### A target maximum zone-centre vibration frequency for Sc3InN4 (Pmmm): search over the share of Sc replaced by Al

The share of Sc replaced by Al is sought at which the maximum zone-centre vibration frequency of Sc3InN4 (Pmmm) reaches 670.3 cm⁻¹, within 7.0 cm⁻¹. This is answered by calculations with LDA in VASP. Only the settings 0, 33.3, 66.7 and 100 % are available for runs.

At 0 %, a first value of 607.9 cm⁻¹ is obtained. Too low a value was returned by the first run. That run had been made at an extreme setting. For this reason the remaining candidates all lie on one side, and 33.3 % is taken next. The result is 666.9 cm⁻¹. The tolerance is met, so no further runs are needed.